### Matching a set electron affinity within films with (11-20) faces that contain sulfur

One candidate at a time, calculations with PBE in the unnamed plane-wave code determine the electron affinity until one of 14 films with (11-20) faces that contain sulfur gives 4.35 eV within 0.05 eV.

The table below lists the band gap for each candidate, taken from earlier calculations.

| candidate | crystal structure | film | band gap (eV) |
|---|---|---|---|
| CuInS2(11-20) | P6_3/mmc | 7.9 Å | 1.6 |
| MgZn4S5(11-20) | – | 8 Å, S at the surface | 2.6 |
| Zn6Cd2SeS7(11-20) | – | 8 Å, Se at the surface | 2.2 |
| Zn2SeS(11-20) | P3m1 | 5.9 Å | 2.3 |
| Hg5Te2S3(11-20) | R3m | 6.6 Å | 1.0 |
| Al2CS(11-20) | R3m | 3.5 Å | 1.9 |
| Be3CdTe2S2(11-20) | R3m | 3.9 Å | 2.6 |
| Hg3TeS2(11-20) | P3m1 | 8.8 Å | 0.7 |
| Cd2Hg2SeS3(11-20) | P3m1 | 10.7 Å | 1.2 |
| CdHgSeS(11-20) | P3m1 | 6.5 Å | 1.5 |
| CdPbTeS(11-20) | R3m | 4.3 Å | 2.2 |
| CdS(11-20) | wurtzite | 4.2 Å | 2.3 |
| Zn6Cd2TeS7(11-20) | – | 8 Å, Te at the surface | 2.2 |
| LiCuS(11-20) | P6_3/mmc | 7.8 Å | 2.2 |

In earlier results for films with (11-20) faces that contain sulfur, the electron affinity is mostly smaller when the band gap is larger. The candidates are chosen with this in mind.

The first candidate is CdS(11-20). Its electron affinity is 3.83 eV. That is too low, so the next candidate has a smaller band gap: CuInS2(11-20), with a band gap of 1.6 eV. It gives 4.21 eV. A straight line through the last two results puts the target at a band gap of about 1.3 eV. Among the remaining candidates, Cd2Hg2SeS3(11-20) comes nearest (1.2 eV) and gives 4.37 eV. With this match, the search concludes after three runs.